Control of the in-plane stress of Fe3Co2Ni7 (P-4m2) by biaxial strain in the (001) plane

This search seeks the biaxial strain in the (001) plane at which the in-plane stress of Fe3Co2Ni7 (P-4m2) equals 3.303 GPa within 0.700 GPa, computed with PBEsol in VASP 6.6.1. The accessible settings are restricted to -2.4, -1.2, +1.2 and +2.4 %.

The first run, at -2.4 %, gives -7.834 GPa. Because more stretching needs more tensile stress, a value that is too low points to -1.2 %. It gives -3.551 GPa. Linear estimation puts the target at about +0.7 %. The nearest setting available is +1.2 %, giving 3.082 GPa. This is within tolerance of the target, and no further runs are needed.

Below, each run is listed in the order in which it was made.

| strain (%) | in-plane stress (GPa) |
|---|---|
| -2.4 | -7.834 |
| -1.2 | -3.551 |
| 1.2 | 3.082 |